### Selecting one of the single layers by minimum direct gap

I looked among 11 single layers for a minimum direct gap of 2.76 eV, within 0.08 eV. The minimum direct gap was calculated for one candidate after another, with optB88-vdW in CP2K.

Values of the mean nearest-neighbour distance from earlier calculations are available for all candidates. They are listed here.

| candidate | mean nearest-neighbour distance (Å) |
|---|---|
| HfO2 | 2.09 |
| CdSnBi2S6 | 2.59 |
| Nb2O5 | 1.85 |
| Sb2S3 | 2.76 |
| MoO3 | 1.77 |
| Sb2Se3 | 2.88 |
| InSbTe2Se | 2.98 |
| BiSbBr6 | 2.88 |
| GeSnS4 | 2.49 |
| Sb2Te3 | 3.09 |
| ZrSnS4 | 2.58 |

I relied on a trend seen in earlier results for single layers: where the mean nearest-neighbour distance is larger, the minimum direct gap mostly falls.

My first calculation was for GeSnS4. The result is 1.13 eV. That is too low, so I turned next to a crystal with a smaller mean nearest-neighbour distance: Nb2O5, whose mean nearest-neighbour distance is 1.85 Å. It gives 2.75 eV. I therefore take this crystal as the answer to the search, after two runs in total.